The question is at which pressure the lattice parameter a of Li13Sn5 (P-3m1) reaches 4.349 Å, within 0.020 Å. It is answered by PBEsol calculations in the unnamed plane-wave code. The runs are restricted to 0, 3, 6 and 9 GPa.

A first run at 0 GPa gives 4.643 Å. Because pressure usually shortens the lattice parameters, a value that is too high indicates on which side the next setting should lie. The setting 3 GPa was taken and yielded 4.512 Å. A straight line through the last two runs reaches the target at about 6.7 GPa. The nearest available setting, 6 GPa, gives 4.414 Å. From a straight line through the last two results, the target is expected near 8.0 GPa. The run is made at 9 GPa and gives 4.335 Å. With this, the target of 4.349 Å is met within the tolerance, and the search is ended.